Here we search 9 films that contain zinc for an electron affinity of 2.586 eV, to within 0.100 eV. Each candidate is calculated in turn with PBE0@PBE, using GPAW 26.7.0. Structure relaxation was done separately, with PBEsol, ahead of the calculations reported here. Earlier calculations already give the band gap of each candidate:

| candidate | crystal structure | film | band gap (eV) |
|---|---|---|---|
| ZnCdF4(100) | Cmmm | 13.9 Å | 5.38 |
| ZnO(001) | rock salt | 12.8 Å | 3.31 |
| MgZn2Te2Se(100) | Imm2 | 8.5 Å | 3.57 |
| BaZnF4(110) | Cmc2_1 | 12.1 Å | 7.77 |
| Mg5ZnO6(100) | C2/m | 19.0 Å | 5.63 |
| Mg2Zn2SeS3(11-20) | P3m1 | 5.9 Å | 4.48 |
| Zn2SeS(010) | Cm | 5.8 Å | 4.30 |
| ZnGeP2(110) | I-42d | 7.7 Å | 1.98 |
| MgZnO2(10-10) | R-3m | 4.3 Å | 3.29 |

Among films that contain zinc, a larger band gap has mostly gone with a smaller electron affinity in earlier results. That is used here to pick candidates. We start with ZnGeP2(110). Its electron affinity comes out at 4.129 eV. The result is above the target. Moving to a larger band gap, we try MgZn2Te2Se(100) (3.57 eV), which gives 2.805 eV. Joining the last two results with a straight line suggests a band gap near 3.83 eV. Among those left, Zn2SeS(010) is nearest with 4.30 eV. It comes out at 2.803 eV. That is too high, so a crystal with a larger band gap is next: Mg2Zn2SeS3(11-20), whose band gap is 4.48 eV. It gives 2.620 eV. This crystal fits the target, and the search ends here.